# Finding the biaxial strain in the (010) plane that gives CoNi3Si4 (Pm) a chosen mean nearest-neighbour distance

Our task is to find the biaxial strain in the (010) plane for which the mean nearest-neighbour distance of CoNi3Si4 (Pm) comes to 2.2538 Å, allowing a deviation of 0.0010 Å. The calculations are done with PBEsol in VASP. The calculations can only be run at the following settings: -1.5, 0, +1.5 and +3 %.

To start, we try 0 %, which gives 2.2572 Å. The result so far is too high. Since stretching a crystal usually moves its atoms apart, the next setting should lie on the side that corrects this, so we ran -1.5 %, which gave 2.2536 Å. This meets the target within the tolerance, and the search stops here. All together, two runs were made.